Which of 13 films that contain iridium has a maximum atomic spin moment of 2.01 μB, to within 0.06 μB? The maximum atomic spin moment is calculated with PBE in Quantum ESPRESSO 7.5, one candidate at a time. We begin with the mean nearest-neighbour distance of each candidate, known from previous calculations and set out below.

| candidate | crystal structure | film | mean nearest-neighbour distance (Å) |
|---|---|---|---|
| Ag3Ir2(001) | – | 10 Å, Ir at the surface | 2.86 |
| NiIr2(0001) | – | 13 Å, Ir at the surface | 2.58 |
| NiRhIr(0001) | – | 13 Å, Rh at the surface | 2.57 |
| Co2NiIr(100) | P2_1/m | 15.4 Å | 2.46 |
| Ni2AuIr(110) | Pmmm | 8.7 Å | 2.56 |
| NiPdIr(0001) | – | 13 Å, Pd at the surface | 2.59 |
| CoNiCuIr(110) | Pmm2 | 4.2 Å | 2.49 |
| Na4IrO4(001) | I4/m | 4.8 Å | 2.09 |
| MnIrSi(010) | Pnma | 3.9 Å | 2.45 |
| Co3Ir2Si5(110) | – | 10 Å, Ir at the surface | 2.41 |
| Ni2CuIr(110) | Pmmm | 6.4 Å | 2.53 |
| Nb2Co3Ir3(111) | – | 9 Å, Co at the surface | 2.56 |
| Zr2Ir3Ru3(111) | – | 9 Å, Ru at the surface | 2.73 |

Previous results for films that contain iridium suggest that a larger mean nearest-neighbour distance generally accompanies a smaller maximum atomic spin moment. The choice of candidate is guided by this.

The search opens with Zr2Ir3Ru3(111), which gives 0.03 μB. Since the value is too low, we choose MnIrSi(010), with a smaller mean nearest-neighbour distance of 2.45 Å, and obtain 3.75 μB. A linear estimate from the last two results points to a mean nearest-neighbour distance of roughly 2.58 Å. Among those not yet tried, NiIr2(0001) lies nearest with 2.58 Å, and we obtain 0.54 μB. Drawing a straight line through the two most recent results, we expect the target near a mean nearest-neighbour distance of 2.52 Å. The closest remaining candidate is Ni2CuIr(110), at 2.53 Å, which yields 0.71 μB. The result is below the target. The next candidate should have a smaller mean nearest-neighbour distance, and Co2NiIr(100), at 2.46 Å, gives 2.03 μB. This crystal is therefore the one we wanted, found after five runs.